## Workflow record: lattice parameter c of SiSn2Pb (Pmm2) controlled by share of Sn replaced by In

The aim was to find the share of Sn replaced by In at which the lattice parameter c of SiSn2Pb (Pmm2) reached 6.8274 Å, within 0.0200 Å. Calculations with PBE in VASP were used to answer this. Only the settings 0, 6.25, 12.5 and 25 % were available for the runs.

A first calculation was made at 0 %. The result was 6.5277 Å.
A value that was too low came from the first run, which had used the setting at the end of the range. The search therefore continued with 12.5 % on the only side left, and this run gave 6.6615 Å.
Following a straight line through the last two points, the target was expected at about 28.0 %. The next run, at 25 %, gave 6.8398 Å.
The tolerance was met at this point, and the search ended.

The table below lists every run described above, in the order in which it was carried out.

| share replaced (%) | c (Å) |
|---|---|
| 0 | 6.5277 |
| 12.5 | 6.6615 |
| 25 | 6.8398 |